We look for a crystal among 12 crystals that contain cadmium with a minimum direct gap of 3.513 eV, to within 0.100 eV. Each candidate is calculated separately, using revPBE in GPAW. We did not relax the structures with the same method: that step was done with PBEsol. We already have the mean atomic mass for all candidates, as listed here.

```
candidate,structure,mean atomic mass (u)
CdZnS2,P3m1,60.48
Ti2CdSnO6,R3,42.28
Zn2CdS3,I-4m2,56.56
MgCd3Se2S2,Amm2,72.95
Cd2TeSe,P3m1,107.85
LiCdPO4,Pnma,30.62
ScCdSbS4,I-4,58.20
Mg2ZnCdO4,C2/m,36.30
CdPbSeS,R3m,107.66
MgZnCdTe3,P6_3mc,97.48
ZnCd3F8,Cmmm,46.22
Cd2HgTe3,I-4m2,134.70
```

In earlier results for crystals that contain cadmium, the minimum direct gap has mostly been smaller where the mean atomic mass is higher, so the mean atomic mass serves as a guide for picking candidates.

1. The first candidate is MgCd3Se2S2, and its minimum direct gap comes out as 1.328 eV.
2. The target lies above this result, so the search continues with LiCdPO4, which has a lower mean atomic mass of 30.62 u. It yields 3.551 eV.

Its result is within the tolerance, so the search stops here with this crystal as the answer.